We ask at which biaxial strain in the (0001) plane the mean nearest-neighbour distance of BN (P-6m2) reaches 1.4933 Å, within 0.0020 Å, and answer this with calculations using rev-vdW-DF2 in VASP 6.6.1. Runs are available at 0, +1, +2 and +3 % and at no other settings.

The search starts at 0 %, where the result is 1.4495 Å. The current result is too low, and stretching a crystal usually moves its atoms apart. The next run therefore uses +1 % and yields 1.4640 Å. The linear estimate from the last two runs points to about +3.0 %. We run the nearest available setting, +3 %, and obtain 1.4930 Å. The value now falls within the tolerance, which ends the search after three runs.